## Finding the biaxial strain in the (001) plane at which CsGaS2 (C2/c) has the desired minimum direct gap

Calculations with PBE, run in GPAW, are used to find the biaxial strain in the (001) plane that gives CsGaS2 (C2/c) a minimum direct gap of 3.01 eV within 0.01 eV. The runs are restricted to the settings -2.4, -1.2, 0, +1.2 and +2.4 %. Intermediate values cannot be computed.

The first run, at -1.2 %, gives 3.05 eV. This is too high. One run does not show which direction to take, so a second run is made at +1.2 %. It gives 2.97 eV. From a straight line through the last two points, about 0.0 % is expected to meet the target. The nearest setting is 0 %, and it gives 3.01 eV. This value meets the tolerance, and no further runs are needed.